Goal: find the share of Ca replaced by Pb at which the transverse speed of sound of CaS (rock salt) reaches 2.22 km/s, within 0.07 km/s. Calculated with PBEsol in VASP 6.6.1. We can compute at 0, 25, 50, 75 and 100 % and at no other settings.

At 0 % the value is 3.96 km/s.

Too high at the first run, which sat at the edge of the settings. So we can only go one way. The next run uses 50 %. Result: 2.53 km/s.

Right direction, not far enough. Next: 75 %. It gives 2.24 km/s.

This meets the target of 2.22 km/s. Done after three runs.